**Search among crystals of four elements for a target minimum direct gap**

Which of 8 crystals of four elements has a minimum direct gap of 1.852 eV, within 0.100 eV? The minimum direct gap is calculated with TASK in VASP 6.6.1, one candidate at a time. Structures were relaxed beforehand with r2SCAN. The following table gives the known mean atomic mass of each candidate.

```
candidate           mean atomic mass (u)
AlGa3Sb3P (Pmm2)                   79.05
AlIn2AsP2 (P3m1)                   65.58
AlGa2InAs4 (P3m1)                  72.62
AlIn2SbP2 (P3m1)                   73.39
AlHgSbS (R3m)                      95.35
GaIn2SbAs2 (I-4m2)                 95.16
CaNbVO6 (Cm)                       31.10
ZnAlGaO4 (R3m)                     32.30
```

Among crystals of four elements, those with a higher mean atomic mass have mostly had a smaller minimum direct gap in earlier results, and the search uses this.

First candidate: CaNbVO6. Its minimum direct gap comes out as 3.197 eV. The value lies above the target, so AlIn2AsP2 is chosen for its higher mean atomic mass, 65.58 u. It yields 2.192 eV. Drawing a straight line through the two most recent results points to a mean atomic mass of roughly 77.24 u. Among the candidates left, AlGa3Sb3P lies closest, at 79.05 u, and its calculation returned 0.914 eV. Following a linear estimate, the target should lie at a mean atomic mass of about 69.16 u. No remaining crystal is closer to this than AlGa2InAs4, at 72.62 u. Its result is 1.282 eV. The search ended without a match. From the results and the search rule, the wanted crystal should have a mean atomic mass between 65.58 u and 72.62 u, but no untried candidate falls in that range. The closest result was that of AlIn2AsP2, at 2.192 eV.